For Ba2SnO4 (I4/mmm), we look for the biaxial strain in the (001) plane that brings the minimum direct gap to 3.812 eV, within 0.010 eV. Each setting is calculated with r2SCAN+rVV10, using VASP 6.6.1. All structures used here come from an earlier relaxation with r2SCAN. The calculations are limited to -1.6, -0.8, 0, +0.8 and +1.6 %, and no other settings are possible.

At 0 % the result is 3.778 eV. Too low. One run alone does not tell which way to move, so a second run follows at -1.6 %, giving 3.888 eV. A straight line through the last two runs reaches the target at about -0.49 %. The nearest available setting is -0.8 %, which gives 3.831 eV. No available setting meets the tolerance. The target 3.812 eV falls between the results of the neighbouring settings -0.8 % and 0 %. Of these, -0.8 % comes closest, at 3.831 eV. Drawing a straight line between the two results, the target would be reached at about -0.51 %.